We want the volume per atom of Ge (diamond) to come to 21.060 Å³, give or take 0.090 Å³, and we look for the pressure that does this. Each run is a PET-OMAD-S calculation in UPET 0.3.1. Only 0, 1.5, 3, 4.5 and 6 GPa can be chosen as settings for a run.

At 4.5 GPa, the starting point, the result is 21.451 Å³.

So far the result is too high. We know that pressure lowers the volume per atom, and this tells us which side to move to. The next setting is 6 GPa, and it gives 21.088 Å³. That is within the tolerance, and the search ends here.